The aim of this search is to find the thickness of a film with (010) faces at which the mean nearest-neighbour distance of RuWO4 (Cmmm) reaches 1.948 Å, within 0.001 Å. The question is answered with PET-OMAD-S calculations in UPET. For this question, the available settings are 3.4, 6.8, 10.3 and 13.7 Å. Runs at any setting in between cannot be made.

The first calculation, at 3.4 Å, gives 1.935 Å. With the first run at an extreme setting and its value too low, all remaining choices lay on one side. Of these, 10.3 Å was taken next. Its result was 1.944 Å. The direction of the last step was right, but its size was not sufficient. At 13.7 Å, further along, the calculation gives 1.948 Å. This is within the tolerance, and the search ends here after three runs.